This entry documents a search for the share of S replaced by Se at which NaCu4S4 (P-3m1) attains a lattice parameter c of 12.44 Å (tolerance 0.03 Å), using PBEsol in VASP. Results exist for the settings 0, 25, 50, 75 and 100 % only. Intermediate settings were not computed.

At 50 %, the initial calculation yields 12.31 Å. Being too low, the result calls for a second run. With no direction known from one run, 0 % is chosen, giving 12.00 Å. A straight line through the last two runs reaches the target at about 71 %. The nearest available setting is 75 %, which gives 12.42 Å. The result is close enough to 12.44 Å, so no further runs are needed. The search took three runs.

For reference, every run described above is collected in the table below, in chronological order.

| share replaced (%) | c (Å) |
|---|---|
| 50 | 12.31 |
| 0 | 12.00 |
| 75 | 12.42 |